### Target band gap search in crystals of space group Fd-3m

Among 8 crystals of space group Fd-3m, we look for a band gap of 2.946 eV, to within 0.100 eV, running PBEsol in FLEUR for one candidate after another. Prior to these calculations, LDA was used to relax the structures. Each candidate's mean atomic mass is known in advance and listed below.

| candidate | mean atomic mass (u) |
|---|---|
| Ni | 58.7 |
| TaNbC2 | 74.5 |
| TiO2 | 26.6 |
| MgZnO2 | 30.4 |
| GeO2 | 34.9 |
| Cu | 63.5 |
| Hf3N4 | 84.5 |
| Co | 58.9 |

For crystals of space group Fd-3m, a higher mean atomic mass has mostly gone with a smaller band gap in earlier results. The choice is guided by that.

1. The first candidate is Ni, and its band gap comes out as 0.000 eV.
2. Too low. Turning to a lower mean atomic mass, the next candidate is TiO2 (26.6 u), which gives 3.383 eV.
3. From the last two results, a straight line points to a mean atomic mass near 30.7 u. Running MgZnO2, at 30.4 u, gives 2.917 eV.

This is the crystal that was looked for. It meets 2.946 eV, and the search needed three runs.